The in-plane stress of AlSb (wurtzite) depends on the biaxial strain in the (0001) plane. Using MACE-MPA-0 in MACE, we search for the setting that brings it to 1.179 GPa, within 0.200 GPa. Each run must use one of the following settings: -2.4, -1.2, +1.2 and +2.4 %.

The first run, at -1.2 %, gives -1.295 GPa.

It is known that more stretching needs more tensile stress. With the present value too low, the search therefore continues with +2.4 %, and the result is 2.283 GPa.

From the last two runs, a linear estimate gives about +1.3 %. The next run is made at +1.2 %, the setting closest to it, with the result 1.199 GPa.

Since this is within the tolerance, the search is complete.